**Crystals that contain bismuth with a prescribed mean nearest-neighbour distance**

Among 8 crystals that contain bismuth, one with a mean nearest-neighbour distance of 2.545 Å, within 0.040 Å, is sought. Candidates are calculated one at a time with PBEsol in Quantum ESPRESSO 7.5.

For all candidates, the mean atomic mass is known in advance:

```
candidate    structure  mean atomic mass (u)
BiSb       zinc blende                165.37
ScAl2BiO6        P-3m1                 40.39
Rb3BiCl6         Fm-3m                 67.81
Bi2O3             P31c                 93.19
CaBi2             Cmcm                152.68
YV2BiO8          I-4m2                 43.98
GaInBi2          P-4m2                150.63
CsLiBi2O6           R3                 65.38
```

Among crystals that contain bismuth, a higher mean atomic mass has mostly come with a larger mean nearest-neighbour distance in earlier results, which guides the selection. For Rb3BiCl6, the first candidate, the mean nearest-neighbour distance comes out as 2.993 Å. Since the result is too high, ScAl2BiO6 is taken next, with its lower mean atomic mass of 40.39 u. It gives 1.935 Å. The last two results, joined by a straight line, point to a mean atomic mass of about 56.20 u. Of the remaining crystals, CsLiBi2O6, with 65.38 u, is closest and gives 2.175 Å. After three runs, the search closes without a match. The guiding rule and the data gathered point to a mean atomic mass between 65.38 u and 67.81 u, but none of the remaining candidates lies there. The nearest value obtained was that of CsLiBi2O6, at 2.175 Å.